The task was to find a crystal with a band gap of 2.38 eV, within 0.06 eV, among 11 crystals that contain gallium. Calculations used PBE in PySCF, one crystal after another. We did not relax the structures here. That had been done earlier with LDA.

We already had the mean atomic mass of all candidates. Here it is.

```
candidate  structure  mean atomic mass (u)
Ga3InN4        Pm-3m                  47.5
AlGaIn6N8       P3m1                  56.1
GaAlSb2         P3m1                  85.1
AlGa2P3         P3m1                  43.2
GaInN2          P3m1                  53.1
GaInP2          P3m1                  61.6
GaInAs2         P3m1                  83.6
RbGaCuAs2      P-4m2                  73.7
Ga2O3          P-3m1                  37.5
GaInSb2         P3m1                 107.0
Ga3SbP2         P3m1                  65.5
```

Earlier results for crystals that contain gallium showed a pattern. Those with a higher mean atomic mass mostly had a smaller band gap. This guided the choice.

A first calculation on GaInSb2 gave a band gap of 0.00 eV. Too low. The next candidate needed a lower mean atomic mass. AlGa2P3 had 43.2 u and gave 1.57 eV. The result was below the target. We chose Ga2O3, whose mean atomic mass was lower at 37.5 u. It gave 2.39 eV. This was the crystal we were looking for. The search stopped.